The target is an electron affinity of 3.29 eV, within 0.06 eV, and the candidates are 10 films with (010) faces that contain sulfur. Calculations with PBEsol in VASP 6.6.1 are run for one candidate after another. The calculations start from structures that were relaxed earlier with PBE. Previous calculations have determined the band gap of each candidate. These values are collected in the table below.

| candidate | crystal structure | film | band gap (eV) |
|---|---|---|---|
| AgBiS(010) | Pnma | 4.4 Å | 0.5 |
| BaSeS(010) | Cc | 9.9 Å | 1.2 |
| GaInS3(010) | Cm | 5.7 Å | 1.3 |
| In2Te2S(010) | Cm | 8.5 Å | 1.3 |
| Ge2TeS(010) | Cm | 6.0 Å | 0.8 |
| BeCd2Se2S(010) | Imm2 | 18.4 Å | 1.2 |
| GeSnTeS(010) | Cm | 6.3 Å | 0.5 |
| Ga4Se5S(010) | – | 12 Å, S at the surface | 1.2 |
| Na2LaLuS4(010) | C2/m | 10.1 Å | 2.1 |
| Zn2CdSe2S(010) | Cm | 8.1 Å | 1.7 |

For films with (010) faces that contain sulfur, earlier results indicate that the electron affinity is mostly smaller where the band gap is larger. The search uses this to decide which candidate to try.

The first crystal to be calculated is In2Te2S(010), and the result is 4.21 eV.

Because the value is too high, the search turns to Na2LaLuS4(010), which has a larger band gap (2.1 eV). The calculation gives 2.69 eV.

From the last two points, a straight line predicts a band gap of roughly 1.8 eV. The nearest remaining crystal is Zn2CdSe2S(010), with 1.7 eV. It yields 4.13 eV.

The search over three runs did not find the crystal it was looking for. Based on the guiding rule and the values obtained, its band gap should lie between 1.7 eV and 2.1 eV. No untried candidate falls in this window. The value closest to the aim was 2.69 eV, for Na2LaLuS4(010).